We searched for the biaxial strain in the (11-20) plane that brought the mean nearest-neighbour distance of Sn (P6_3/mmc) to 2.803 Å, within 0.002 Å, using PBEsol calculations in GPAW 26.7.0. Calculations were possible only at -3, -2, -1 and 0 %, so the search was restricted to these settings.

Starting at -2 %, the calculation returned 2.790 Å. So far the value had been too low. It is established that stretching a crystal usually moves its atoms apart, so 0 % was chosen for the next run, and it gave 2.819 Å. The last two runs, joined by a straight line, pointed to about -1.1 %. The next run was therefore made at -1 %, the nearest available setting, and gave 2.804 Å. This was within the tolerance, and the search ended there.